This example searches 10 crystals of three elements for a maximum zone-centre phonon frequency without LO shift of 875.3 cm⁻¹, within 20.0 cm⁻¹. Using SIESTA with LDA, we calculate the candidates one by one. The table below gives the known mean atomic mass of each candidate.

| candidate | structure | mean atomic mass (u) |
|---|---|---|
| MgSiN2 | I-42d | 20.1 |
| TiSiC2 | P6_3mc | 25.0 |
| TaSiC2 | R3m | 58.3 |
| MgSnPb | Fmmm | 116.7 |
| CuAuSn2 | Pmma | 124.5 |
| CdSnPb | Fmmm | 146.1 |
| FeNiPt2 | P2/m | 126.2 |
| AlGaAu | half-Heusler | 97.9 |
| Pd2NCl | P-4m2 | 65.6 |
| GaInN2 | P3m1 | 53.1 |

The choice is guided by earlier results for crystals of three elements. In these, a higher mean atomic mass mostly comes with a lower maximum zone-centre phonon frequency without LO shift.

For the first candidate, AlGaAu, the maximum zone-centre phonon frequency without LO shift is 240.6 cm⁻¹. That is too low, so the next candidate should have a lower mean atomic mass: MgSiN2, at 20.1 u. It gives 880.5 cm⁻¹. With this result the search ends: this crystal is the one that was looked for.